Our target is a lattice parameter a of 4.399 Å for Ta2Nb2CN3 (I4/mmm), within 0.002 Å. We vary the pressure and calculate each setting with r2SCAN in VASP. Runs are available at 0, 2.5, 5, 7.5 and 10 GPa and at no other setting, so the answer must be one of these.

A first calculation at 0 GPa gives 4.421 Å.

The value so far is too high. Since pressure usually shortens the lattice parameters, we move to 5 GPa, which gives 4.400 Å.

This result meets the target within the tolerance, and the search ends.